We look for the strain along [010] under uniaxial stress that brings the density of TiWSi2 (Pmc2_1) to 8.24 g/cm³ within 0.01 g/cm³, using PET-OMat-S in UPET 0.3.1. The set of possible settings consists of -1.5, -0.75, 0, +0.75 and +1.5 % and nothing in between.

The first run, at -1.5 %, gives 8.30 g/cm³.

We know that stretching a crystal usually lowers its density. With the current value too high, this points to 0 %, which yields 8.25 g/cm³. The search ends at 0 %, where the value of 8.25 g/cm³ meets the target, after two runs.